Here the task is to find the shear strain between [010] and [100] that brings the band gap of Ga3In4AsP6 (Cm) to 0.64 eV, with a tolerance of 0.01 eV. The runs are done with PBEsol in the unnamed plane-wave code. Keep in mind that the only settings I am able to compute are 0, +1.12, +2.25 and +3.38 %.

To start, I take 0 % and get 0.73 eV.

My first run used a setting at one end of the range, and the value came out too high. That leaves settings on one side only, so I try +2.25 % next, which gives 0.69 eV.

Right direction, too small a step. Moving on to +3.38 %, I find 0.64 eV.

This is near enough to 0.64 eV, and the search is finished.